This workflow searches for the biaxial strain in its plane that brings the film height of AlGa5Se6 (single layer) to 4.87 Å (tolerance 0.01 Å). Each run is a PBE calculation in GPAW. No intermediate settings are available, as runs are limited to -1.5, -0.75, 0, +0.75 and +1.5 %.

The first run, at 0 %, gives 4.85 Å.

This is too low, and one run does not show which way to go, so a second run is made at -0.75 %. It gives 4.87 Å. The result is close enough to 4.87 Å, and the search stops here after two runs.